The aim is to find the pressure at which the basal-plane phonon-limited electron mobility at 300 K of BaAlGeH (P3m1) equals 244 cm²/(V s) to within 10 cm²/(V s). Calculations were performed with PBEsol in Quantum ESPRESSO 7.5. For the mobility, the bands were fitted to HSE06 in VASP, and the electron–phonon couplings come from a GGA in Quantum ESPRESSO. Calculations are available only at 0, 2, 4 and 8 GPa.

The initial calculation at 0 GPa yields 171 cm²/(V s). An end setting was used first and its value is too low. Only one side is left to search, and 2 GPa comes next, with 201 cm²/(V s).

A linear estimate based on the last two runs gives about 4.9 GPa. Of the available settings, 4 GPa is closest. It yields 246 cm²/(V s). The result agrees with the target of 244 cm²/(V s) within the tolerance, so no further runs were made.